Using PBE in GPAW, we calculate the band gap of KCl (rock salt) at several settings of the biaxial strain in the (001) plane, looking for the one that gives 5.222 eV within 0.009 eV. Runs are available at -3.6, -2.4, -1.2 and 0 % and at no other settings.

Starting at 0 %, the calculation returns 5.097 eV.

The value from the first run, made at the end of the range, is too low. The remaining settings all lie on one side, so −2.4 % comes next. It yields 5.224 eV.

This is within the tolerance of the target, so the search ends here after two runs.